The search concerns 11 films with (111) faces. The aim is to find one with a surface energy of 1.257 J/m² ± 0.060 J/m², calculating the candidates one at a time with PET-OMat-S in UPET.

The mean nearest-neighbour distance of each candidate is known from earlier calculations and is listed below.

```
candidate	crystal structure	film	mean nearest-neighbour distance (Å)
PdSb2(111)	Pa-3	11.2 Å	2.7149
CuRu3(111)	Cu3Au type	6.5 Å	2.6100
Pd(111)	fcc	9.0 Å	2.7786
Ti2Ni(111)	antifluorite	10.0 Å	2.5019
MnNi3(111)	Cu3Au type	8.2 Å	2.4867
Au(111)	fcc	11.8 Å	2.9295
Cs2SnI6(111)	Fm-3m	20.9 Å	3.1921
Ni(111)	fcc	4.0 Å	2.4240
TiAl3(111)	Cu3Au type	4.6 Å	2.7365
TaCo3(111)	Cu3Au type	10.4 Å	2.5317
Co3Ag(111)	Cu3Au type	6.4 Å	2.4616
```

Earlier results for films with (111) faces show that those with a larger mean nearest-neighbour distance mostly have a lower surface energy. This guides the choice. For the first candidate, Cs2SnI6(111), the calculated surface energy is 0.024 J/m². Since the value is too low, the search moves to a smaller mean nearest-neighbour distance. Pd(111), with 2.7786 Å, gives 1.268 J/m². This crystal is the one sought, and the search ends.